# Search over pressure for a specified lattice parameter b of Si2GeO6 (C222)

At what pressure does Si2GeO6 (C222) have a lattice parameter b of 8.604 Å, within 0.020 Å? This is determined by calculation, using PBEsol in GPAW. Runs are limited to 0, 3, 6 and 9 GPa, and no intermediate settings are available.

Starting at 0 GPa, the value obtained is 9.084 Å.

With the current result too high, the search moves to 6 GPa, because pressure usually shortens the lattice parameters. The new value is 8.796 Å.

The last two runs, joined by a straight line, point to about 10.0 GPa. The run at 9 GPa, the nearest available, gives 8.590 Å.

This is within tolerance of the target, so the search ends after three runs.

The table below lists each run in turn, from first to last.

```
pressure (GPa)  b (Å)
0               9.084
6               8.796
9               8.590
```